For GaSe (P-6m2), which strain along [11-20] under uniaxial stress gives a band gap of 0.847 eV, to within 0.020 eV? Calculations with PBE+D3(BJ), run in GPAW, will tell us. Calculations can only be run at the following settings: -3, -2, -1 and 0 %.

At 0 %, the first calculation gives 0.790 eV. At the extreme setting the value is too low. With no setting further out to try, the search has to continue on the opposite side, and -2 % is the next candidate. Its result is 0.967 eV. From a straight line through the two most recent points, the target lies near -0.6 %. At -1 %, the nearest available setting, the result is 0.880 eV. Neither -1 % nor 0 % gives a result within the tolerance, even though the target of 0.847 eV lies between them and they are adjacent settings. The closest result is that of -1 %, namely 0.880 eV, and a linear estimate places the target at about -0.6 %.